Among 12 crystals that contain fluorine, the search looks for one whose bulk modulus comes to 13 GPa, give or take 3 GPa, calculating candidates one by one with PBE in the unnamed code.

Previous calculations supply the starting point here, namely the volume per atom of each candidate:

```
candidate            volume per atom (Å³)
ZrMnF6 (Fm-3m)                       17.9
Y4As3F3 (P2/m)                       23.5
Rb4BrClF2 (P4/m)                     30.7
La4Sb2BrClF4 (Pmm2)                  22.9
Li2MnF6 (P4_2/mnm)                   10.8
FeF2 (rutile)                        12.5
MnGa2FeF10 (C2/m)                    13.5
Ag2F (CdI2 type)                     15.5
FeNiF4 (Cmmm)                        12.0
Pb2BrClF2 (P4mm)                     22.4
ZnSnPF (P4/mmm)                      19.6
ZrZnF6 (Fm-3m)                       16.9
```

Among crystals that contain fluorine, the volume per atom and the bulk modulus tend to move in opposite directions in earlier results, so a larger volume per atom points to a lower bulk modulus. This helps decide where to look.

The first candidate is ZnSnPF, and its bulk modulus comes out at 47 GPa. Being too high, the result points towards a larger volume per atom, so Rb4BrClF2 is tried next. Its volume per atom is 30.7 Å³, and it yields 14 GPa. That falls inside the tolerance, so this is the crystal the search set out to find.